Using CP2K with LDA, we look for the biaxial strain in the (100) plane at which the minimum direct gap of AlB3N4 (P-4m2) comes to 3.077 eV, to within 0.020 eV. Relaxation of the structures had been done with PBEsol ahead of these runs. Sampling is restricted to -2.25, -1.5, -0.75 and 0 %, with nothing in between.

At 0 %, the first run gives 3.416 eV. Starting from an extreme setting gave a value that was too high. That leaves settings on one side only, and -0.75 % comes next, with a result of 3.323 eV.

A straight line through the last two runs reaches the target at about -2.73 %. The nearest available setting, -2.25 %, gives 3.084 eV. The target of 3.077 eV is met within the tolerance, and the search is complete after three runs.